### The biaxial strain in the (001) plane at which Ba3HfSn2O9 (P4/mmm) reaches a chosen mean nearest-neighbour distance

Problem: find the biaxial strain in the (001) plane for which the mean nearest-neighbour distance of Ba3HfSn2O9 (P4/mmm) is 2.2140 Å, within 0.0020 Å. Method: calculations with r2SCAN, carried out in VASP. Keep in mind that the crystal can be computed at -3, -2, -1 and 0 % only.

At -3 %, the first calculation gives 2.1980 Å. The value so far is too low. Since stretching a crystal usually moves its atoms apart, the next setting to try is -1 %, which gives 2.2289 Å. A straight line through the last two runs reaches the target at about -2.0 %. The nearest available setting is -2 %, which gives 2.2133 Å. No more runs are needed, since this result is within the tolerance of the target.

To close, the runs are gathered in one table, kept in the order in which they were made.

| strain (%) | mean nearest-neighbour distance (Å) |
|---|---|
| -3 | 2.1980 |
| -1 | 2.2289 |
| -2 | 2.2133 |